The question is at which thickness of a film with (0001) faces the mean nearest-neighbour distance of In2O3 (R-3c) comes to 2.081 Å to within 0.003 Å. It is answered by calculations with PBE in Quantum ESPRESSO. The available settings are limited to 4.9, 7.4, 9.8 and 12.3 Å, and each run uses one of these.

Starting at 12.3 Å, the calculation yields 2.106 Å. The first run used an end setting of the range and its result was too high, so only settings on one side remain. The next is 9.8 Å, which gives 2.097 Å. The step went in the right direction but not far enough, so the next run is at 7.4 Å, further on. It gives 2.082 Å. The value is within the tolerance, which ends the search after three runs.